# Locating a desired value of formation energy among crystals that contain titanium

The question is which of 11 crystals that contain titanium has a formation energy of -0.9304 eV/atom, within 0.0900 eV/atom. The formation energy is calculated with SevenNet-l3i5 in SevenNet, one candidate at a time. For each candidate, the mean nearest-neighbour distance had already been calculated. These values are as follows.

```
candidate           mean nearest-neighbour distance (Å)
TiCrSb2 (P-3m1)                                    2.74
Ba2TiRuO6 (Fm-3m)                                  2.18
TiTaN2 (P3m1)                                      1.97
NaLiTi4O8 (F-43m)                                  2.03
TiTa2W2C5 (I4/mmm)                                 2.16
TiNiSi (Pnma)                                      2.40
Ti2S2O (P-6m2)                                     2.24
TiVC2 (Imma)                                       2.11
HfTi2PbO6 (R32)                                    2.03
Ti2Ga2GeSn (P4mm)                                  2.61
TiAlSb2 (P-4m2)                                    2.71
```

Among crystals that contain titanium, a larger mean nearest-neighbour distance has in earlier results mostly gone with a higher formation energy, which served as a guide in choosing the next candidate.

The first candidate is HfTi2PbO6, whose formation energy comes out as -2.5003 eV/atom. This is too low, so a crystal with a larger mean nearest-neighbour distance is taken next: TiNiSi, with a mean nearest-neighbour distance of 2.40 Å. It gives -0.8751 eV/atom. Its result meets the target of -0.9304 eV/atom within the tolerance, which identifies it as the crystal sought.